Searching among lanthanum-doped crystals for a particular change in volume per atom

Which of 11 lanthanum-doped crystals has a change in volume per atom of −0.859 %, within 0.200 %? I calculated the change in volume per atom with PBEsol in Quantum ESPRESSO, one candidate at a time.

Before choosing, it helps to look at the distance to the site's neighbours of the candidates, which earlier calculations have already supplied. The table below gathers them.

\begin{tabular}{lrrr}
\hline
candidate & crystal structure & defect & mean distance to neighbours (Å) \\
\hline
Ba2SiTe4 & P2\_1/m & La-doped, cell of 28 atoms & 3.33 \\
Sr3Ti2O7 & I4/mmm & La-doped, cell of 48 atoms & 2.70 \\
ZrHf2TiO8 & I-4 & La-doped, cell of 48 atoms & 2.34 \\
CaLi2 & cubic Laves & La-doped, cell of 24 atoms & 3.61 \\
YTaO4 & P2\_1 & La-doped, cell of 24 atoms & 2.42 \\
Ba2CuHgO4 & P4/mmm & La-doped, cell of 32 atoms & 2.58 \\
Sr2ZrTiO6 & I4/m & La-doped, cell of 30 atoms & 2.80 \\
BaAlBO3F2 & P-62c & La-doped, cell of 48 atoms & 2.81 \\
ZrVF6 & Fm-3m & La-doped, cell of 32 atoms & 2.24 \\
Ba2SiO4 & Pnma & La-doped, cell of 28 atoms & 2.42 \\
HfO2 & P4\_2/nmc & La-doped, cell of 24 atoms & 2.41 \\
\hline
\end{tabular}

To pick the next candidate, I leaned on a pattern seen in earlier results for lanthanum-doped crystals: where the distance to the site's neighbours is larger, the change in volume per atom is mostly smaller.

The search opens with La-doped HfO2, whose change in volume per atom turns out to be 7.328 %.

The value is too high, so the next candidate has a larger distance to the site's neighbours: La-doped CaLi2, at 3.61 Å, giving −0.909 %.

That value is what I was looking for, so the search ends with this crystal.